## Elastic constant C13 among crystals that contain indium

Goal: among 12 crystals that contain indium, find one with an elastic constant C13 of 103.32 GPa, within 4.00 GPa. Elastic constant C13 is calculated one candidate at a time with MACE-MPA-0 in MACE.

Formation energy of the candidates, from earlier calculations:

```
candidate          formation energy (eV/atom)
ScInO3 (R32)                            -2.68
GaInO3 (P6_3/mmc)                       -1.88
Ti2InFe4As (R-3m)                       -0.20
In2Ni3Au (P6/mmm)                       -0.05
InAg5SbO6 (P312)                        -0.86
AlInCu2S4 (P-3m1)                       -0.53
InSb (wurtzite)                         -0.12
Sc2Al2InN5 (R-3m)                       -1.13
ZnInPt6 (P4/mmm)                        -0.34
AlGaInSb3 (P3m1)                        -0.14
InAuSe2 (P3m1)                          -0.28
Sc2GaInS6 (P-6m2)                       -1.09
```

Earlier results for crystals that contain indium show that a higher formation energy mostly comes with a lower elastic constant C13. This guides the choice of candidate. GaInO3 is run first and gives 110.62 GPa. The result is above target, so Sc2Al2InN5, with a higher formation energy of -1.13 eV/atom, is next. It gives 99.94 GPa. Match found after two runs: this is the crystal that was sought.